A worked search: the minimum direct gap of crystals that contain sulfur

Which of 12 crystals that contain sulfur had a minimum direct gap of 2.8 eV, within 0.1 eV? To find out, we calculated the minimum direct gap of one candidate at a time, using revPBE in Elk. Before these calculations, the crystal structures had been relaxed with PBEsol.

For every candidate, the mean atomic mass was known in advance. It is given in the table below.

```
candidate  structure  mean atomic mass (u)
MgPb2SeS2      P-3m1                    97
Pb2SeS        P4/mmm                   131
LiAlS2          Pmmm                    25
SrS        rock salt                    60
MgCdSeS          R3m                    62
TlBiS2          R-3m                   119
CaMgS2          R-3m                    32
Cs2S        P6_3/mmc                    99
MgSnSeS          R3m                    64
CdPb2SeS2      P-3m1                   112
RbBiS2          R-3m                    90
BaMgS2          R-3m                    56
```

Among crystals that contain sulfur, a higher mean atomic mass had mostly gone together with a smaller minimum direct gap in earlier results. This pattern helped us decide which candidate to try.

The search started with RbBiS2. The calculation gave 1.8 eV.

We were below the target. Following the rule of thumb, we tried MgCdSeS, whose mean atomic mass of 62 u is lower. The result was 1.3 eV.

With MgCdSeS the value went the wrong way, even though the rule of thumb said otherwise. The mean atomic mass was clearly not the only factor. We kept searching. We were below the target. Following the rule of thumb, we tried CaMgS2, whose mean atomic mass of 32 u is lower. The result was 3.8 eV.

From a linear estimate through the last two points, the target lay near a mean atomic mass of 44 u. The nearest candidate left was BaMgS2, with 56 u. Its result was 2.8 eV.

That was close enough, and we had found the crystal we were after.